This workflow searches for the share of In replaced by Al that brings the lattice parameter c of GaIn4Sb3As2 (Cm) to 18.41 Å (tolerance 0.05 Å). Each run is an r2SCAN calculation in VASP 6.6.1. Only the settings 0, 37.5, 50, 87.5 and 100 % are available for runs in this workflow.

The search begins with a run at 100 %. The result is 17.40 Å. With the first run at the limit of the range giving too low a value, the remaining settings all lie on one side of it. Of these, 87.5 % is taken next. The result is 17.50 Å.

Still short of the target, although the direction was correct. A run further on, at 37.5 %, returns 17.96 Å. The change was in the right direction but too small, so we go further, to 0 %, which yields 18.39 Å. This meets the target of 18.41 Å within the tolerance, which concludes the search.